Matching a wanted uniaxial stress in Ni3Sn2Bi2 (Cm) by changing the strain along [100] under uniaxial stress

You want to know what strain along [100] under uniaxial stress brings the uniaxial stress of Ni3Sn2Bi2 (Cm) to −2.19 GPa, give or take 0.20 GPa. I find out with PBE in Quantum ESPRESSO. I can run the calculations at -2, -1, +1 and +2 % and at no other settings.

At +2 %, the first run comes out at 1.83 GPa. The value so far is too high. Since more stretching needs more tensile stress, I move to +1 %, which gives 0.99 GPa. Drawing a straight line through the last two results, I expect the target near −2.8 %. I run the nearest available setting, −2 %, and get −2.10 GPa. That result is close enough to −2.19 GPa, and the search ends after three runs.